**Which of the crystals of space group R-3m meets a target mean nearest-neighbour distance?**

This study searches 13 crystals of space group R-3m for a mean nearest-neighbour distance of 2.473 Å within 0.040 Å. Each candidate is evaluated in turn with rev-vdW-DF2 as implemented in CP2K 2026.2.

Known values of the mean atomic mass for all candidates are summarised as follows.

| candidate | mean atomic mass (u) |
|---|---|
| Sn8Te4SeS3 | 102.2 |
| LiGaO2 | 27.2 |
| AuPd | 151.7 |
| HfTaC2 | 95.9 |
| LaTaP2I2 | 105.9 |
| TlBiS2 | 119.4 |
| Al2Cu5Ag | 59.9 |
| Nb2V2WC5 | 53.2 |
| Pb8Te4SeS3 | 146.4 |
| Bi8S9 | 115.3 |
| Ba2N | 96.2 |
| Mo2N | 68.6 |
| Al2Cu5Rh | 59.3 |

Previous results for crystals of space group R-3m reveal a positive correlation: those with a higher mean atomic mass mostly exhibit a larger mean nearest-neighbour distance. This informs the order of evaluation. The initial calculation, for Al2Cu5Ag, returns a mean nearest-neighbour distance of 2.517 Å. The result is above the target, so Nb2V2WC5, with a lower mean atomic mass of 53.2 u, is calculated next and gives 2.151 Å. With the value too low, a higher mean atomic mass is sought, and Al2Cu5Rh (59.3 u) is selected. It returns 2.488 Å. This crystal thus satisfies the target, and the search ends after three runs in total.